At which biaxial strain in its plane does the film height of WMoTe2S2 (single layer) reach 3.427 Å, within 0.006 Å? Calculations with PET-OMat-S in UPET answer this. Runs are possible only at 0, +1.2, +2.4 and +4.8 %.

The search starts at 0 % with a result of 3.484 Å. The first run used an end of the available range and gave a value above the target. Only settings on one side remain, so +1.2 % is run next. It gives 3.456 Å.

The last two runs give a linear estimate of about +2.4 %, so the next run is at +2.4 %, the nearest available setting. It gives 3.427 Å. With this result inside the tolerance, the search for 3.427 Å is complete.

The table below lists all runs described above, in the order in which they were made.

```
strain (%)  height (Å)
0                3.484
1.2              3.456
2.4              3.427
```